The target is an effective hole mass of 0.773 mₑ, within 0.030 mₑ. The candidates are 9 crystals that contain zinc. They are calculated one after the other with PBE in VASP.

Earlier calculations give the minimum direct gap for each candidate. The values are listed below.

| candidate | minimum direct gap (eV) |
|---|---|
| ZnCd2Te3 (Cm) | 0.6 |
| MgZn3Cd2O6 (R3) | 0.7 |
| ZnCdTeSe (P3m1) | 0.6 |
| Zn7Te2Se2S3 (Imm2) | 0.9 |
| Sc2Zn2CdO6 (R3m) | 1.3 |
| Zn6TeS5 (Cm) | 0.8 |
| ZnCr2O4 (I4_1/amd) | 1.4 |
| ZnAl4CdO8 (F-43m) | 3.1 |
| MgZnCd2S4 (I-4) | 1.8 |

Earlier results for crystals that contain zinc show that a larger minimum direct gap mostly goes with a larger effective hole mass. This guides the choice among these candidates. For the first candidate, ZnCdTeSe, the effective hole mass is 0.179 mₑ. Below target. We move to a larger minimum direct gap and calculate Sc2Zn2CdO6, at 1.3 eV. This gives 0.887 mₑ. The result is above the target, so we pick a crystal with a smaller minimum direct gap. This is Zn7Te2Se2S3, with 0.9 eV. It yields 0.379 mₑ. The range from 0.9 eV to 1.3 eV is where the wanted minimum direct gap should lie. That range follows from the results so far and the rule that guided the search. It contains no untried candidate. The closest result was 0.887 mₑ, for Sc2Zn2CdO6. The search ends here without a match.